A change in volume per atom of -3.528 %, within 0.500 %, is sought among 16 point defects in crystals that contain nitrogen. For this purpose, the candidates are calculated individually with the unnamed code at the r2SCAN+SOC level. The following table lists the distance to the site's neighbours of the candidates as determined in earlier calculations.

```
candidate,crystal structure,defect,mean distance to neighbours (Å)
ScN,rock salt,"Cd-doped, cell of 54 atoms",2.3718
TaNbN2,P-6m2,6.25% F,2.3072
Hf2Ti5N7,C2/m,"Sn-doped, cell of 28 atoms",2.1874
Sc2InN3,Immm,25% Zr,2.2612
TaMoN,P4/nmm,12.5% As,2.4323
WN,WC type,"Ag-doped, cell of 36 atoms",2.3590
Al4PN3,P3m1,"S-doped, cell of 32 atoms",2.2943
W4MoN5,Amm2,12.5% Zr,2.2329
Ti2N,rutile,12.5% Hf,2.1731
Zr2NbC2N,P-3m1,"Mo-doped, cell of 24 atoms",2.2726
Ca2AuN,Cmcm,12.5% Ti,1.8625
TaN,WC type,"W-doped, −2.4% biaxial strain in the (0001) plane, cell of 36 atoms",2.1810
HfN,rock salt,"Mg-doped, cell of 54 atoms",2.2322
Nb4N5,I4/m,20% P,2.4066
Zn2GeSnN4,Pc,"Ga-doped, cell of 32 atoms",1.9353
Hf3N4,I-43d,"As-doped, cell of 28 atoms",2.7222
```

In earlier results for point defects in crystals that contain nitrogen, the distance to the site's neighbours and the change in volume per atom mostly increase together. This relation, limited to point defects in crystals that contain nitrogen, served as a guide in the search. The calculation for TaNbN2 with 6.25% F, chosen as the first candidate, gives 0.963 %. As the value exceeds the target, a candidate with a smaller distance to the site's neighbours is chosen, namely Ti2N with 12.5% Hf (2.1731 Å), which yields 3.283 %. Against the expected tendency, Ti2N with 12.5% Hf gives a value further from the target, so the distance to the site's neighbours cannot be the sole criterion. Further calculations are performed. A crystal with a smaller distance to the site's neighbours is required because the result lies above the target. Ca2AuN with 12.5% Ti, with a distance to the site's neighbours of 1.8625 Å, is calculated next and gives -3.421 %. This crystal is thus the one sought, and no further candidates were calculated. In total, three runs were made.